## Reaching a target Young's modulus in VFeSb (half-Heusler) by adjusting the share of Sb replaced by Bi

The question is at which share of Sb replaced by Bi the Young's modulus of VFeSb (half-Heusler) reaches 83 GPa, within 4 GPa. Calculations with PBEsol in the unnamed code are used to answer it. Calculations are available only at 0, 25, 50, 75 and 100 %.

At 0 %, the first calculation gives 172 GPa. The first run used an extreme setting, and its value was too high. Only settings on one side therefore remain. The next run uses 50 %. It gives 122 GPa. A linear estimate from the last two results points to about 89 %. The closest setting that can be used is 100 %. It yields 82 GPa. The target of 83 GPa is thus met within the tolerance. The search ends after three runs.